The search covered 16 crystals of space group F-43m that contain oxygen, and the aim was a Debye temperature of 197 K, within 20 K. The Debye temperature was obtained for each candidate in turn with SevenNet-l3i5 in SevenNet 0.13.0.

The mean atomic mass of each candidate was already known and is listed in the following table.

```
candidate   mean atomic mass (u)
Sc4ZnCdO8                   34.7
ZnCdRh4O8                   51.2
BaSrTiSnO6                  48.8
BaSrScTaO6                  54.7
CsLiMoO4                    42.8
MgZnGa4O8                   35.5
MgGa4CdO8                   38.8
SiCO4                       17.3
MgZnIn4O8                   48.4
CdFe5O8                     37.1
MgZnAl4O8                   23.3
ZnIn4CdO8                   54.6
CsLiWO4                     55.4
BaSrTiNbO6                  46.2
BaSrHfTiO6                  54.7
MgZnRh4O8                   45.0
```

Earlier results for crystals of space group F-43m that contain oxygen had shown that those with a higher mean atomic mass mostly had a lower Debye temperature, and this guided the choice. The first candidate was BaSrHfTiO6, whose Debye temperature came out at 519 K. The result exceeded the target, and a candidate with a higher mean atomic mass was chosen, CsLiWO4 at 55.4 u. This gave 196 K. It was thus the crystal that had been looked for, with a result matching the target of 197 K.